Finding the shear strain between [100] and [001] at which BaHf2PbO6 (P4/mmm) reaches a wanted minimum direct gap

At which shear strain between [100] and [001] does the minimum direct gap of BaHf2PbO6 (P4/mmm) reach 6.242 eV, within 0.008 eV? We answer this with GLLB-SC calculations in GPAW 26.7.0. Before the calculations, the structures were relaxed using r2SCAN. Runs can be performed at 0, +1.8, +3.6 and +5.4 %, but not at any intermediate setting.

Starting at 0 %, we obtain 6.262 eV. Starting from an extreme setting, the first result came out too high. This leaves the settings on one side only, and the next run, with +1.8 %, yields 6.243 eV. This is within the tolerance, so the search ends here after two runs.